### Finding the biaxial strain in the (001) plane that gives Sc2ZnO4 (spinel) a target strain normal to the plane

For Sc2ZnO4 (spinel) we ask which biaxial strain in the (001) plane gives a strain normal to the plane of -1.065 % within 0.200 %. The answer comes from a series of PET-OMAD-S calculations carried out in UPET 0.3.1. Our choice is restricted to -2, -1, +1 and +2 %, because these are the only settings at which a run can be done.

At -2 %, the starting point, the result is 2.001 %.

At this point the value is too high. Recall that a crystal that is stretched in a plane usually gets thinner across it. Following this, we move to -1 %, which gives 1.006 %.

The linear estimate from the two latest results is about +1.1 %. The closest setting to that is +1 %, which gives -1.034 %.

This matches the target of -1.065 % within the tolerance, so the search stops after three runs.